Searching crystals that contain aluminium for a wanted band gap

Suppose we need a band gap of 1.5 eV, within 0.1 eV, and have 12 crystals that contain aluminium to choose from. Using PBEsol+D3(BJ) in Quantum ESPRESSO, we calculate the band gap of one candidate after another. The structures used here come from an earlier relaxation with PBEsol, a different method.

For guidance we use the mean atomic mass, which is known for all candidates:

```
candidate       structure  mean atomic mass (u)
Al2GaIn3P6           P3m1                    54
AlP           zinc blende                    29
Al3GaO6                R3                    25
Al4Sb3As            I-42m                    69
AlB4As4N              R3m                    38
AlB4Sb4N              R3m                    57
AlGaInN3             P3m1                    42
AlGaInAs3            P3m1                    73
AlAuHgO4              R3m                    70
Cs2Al2Br3Cl3         Fmm2                    67
AlB4P4N               R3m                    21
AlGa2P3             I-4m2                    43
```

We can use a trend from earlier results: in crystals that contain aluminium, a higher mean atomic mass usually comes with a smaller band gap.

Candidate one is AlB4Sb4N, and its band gap is 0.0 eV.

The result is below the target, so we move to a lower mean atomic mass. The crystal AlB4As4N, at 38 u, gives 0.6 eV.

Too low. We pick a crystal with a lower mean atomic mass, Al3GaO6 (25 u), and get 4.8 eV.

A linear estimate from the last two results points to a mean atomic mass near 35 u. The closest remaining candidate is AlP, at 29 u, which gives 1.5 eV.

That is close enough to the target of 1.5 eV, so this crystal is the answer.